At which pressure does the change in volume per atom of KLaHfTiO6 (F-43m) come to -5.54 %, within 0.20 %? To answer this, r2SCAN calculations are run in VASP at several settings. The set of settings for which runs can be carried out is fixed to 3, 6, 9 and 12 GPa.

At 6 GPa, the first calculation gives -2.91 %.

The value so far is too high, but one run gives no direction. A second run at 12 GPa gives -5.43 %. This result is within the tolerance, so the search ends here.